This search sought the strain along [001] under uniaxial stress giving Al2SiO5 (P-1) a volume per atom of 9.635 Å³, within 0.008 Å³. All runs used PBE with VASP 6.6.1. Runs were possible only at 0, +1, +2 and +3 %.

The first run, at 0 %, gave 9.482 Å³. The value so far was too low. Since stretching a crystal usually gives it more volume, the next run used +1 %, which gave 9.530 Å³. From a straight line through the last two points, the target lay at about +3.2 %. A run at the nearest available setting, +3 %, returned 9.632 Å³. That met the target of 9.635 Å³ within the tolerance, which closed the search.